In this exercise, we search 11 crystals of space group P2/m that contain palladium for one with a shear modulus of 57.71 GPa, to within 2.00 GPa. Each candidate is calculated separately with PET-OMat-S in UPET 0.3.1. For each candidate, the volume per atom is known from earlier calculations, as shown in the table.

| candidate | volume per atom (Å³) |
|---|---|
| PdPtTe2S2 | 22.881 |
| Au3PdSn4 | 23.047 |
| Fe2CoPd | 12.610 |
| Au3Pd2Pt2Rh | 16.128 |
| CoPdRu2Si8 | 14.909 |
| Au3PdSb | 20.122 |
| Co2AgPd | 13.898 |
| NiPdRu2Si8 | 15.006 |
| PdSnTe2S2 | 25.393 |
| CuAuPd | 15.181 |
| Co3Ni4Pd | 11.430 |

For crystals of space group P2/m that contain palladium, a larger volume per atom mostly goes with a lower shear modulus, according to earlier results. This helps us decide which candidate to try.

Starting with CoPdRu2Si8, we get a shear modulus of 38.16 GPa. We need a higher result, which points to a smaller volume per atom. Co3Ni4Pd, with 11.430 Å³, gives 88.26 GPa. A linear estimate gives a volume per atom of about 13.551 Å³ for the target. The nearest remaining candidate is Co2AgPd (13.898 Å³), which gives 57.62 GPa. The result is within the tolerance, and this crystal is the one the search was after.